Band gap of CaS (rock salt) as a function of pressure

The question addressed here is at which pressure the band gap of CaS (rock salt) comes to 2.21 eV, allowing a deviation of 0.01 eV. Calculations with PW91, run in Elk 10.4.9, are used to answer it. Structural relaxation was done in a separate, earlier step with PBEsol, and the values here were computed on the resulting structures. Calculations in this data set can be run only at 0, 1, 2, 3 and 4 GPa, and no intermediate settings are available.

A first calculation at 0 GPa returns 2.29 eV. The search began at one end of the settings, where the result turned out too high. Only one direction was left open after that, and the following run, at 2 GPa, gave 2.21 eV. The result falls within the tolerance around the target 2.21 eV, which ended the search after two runs.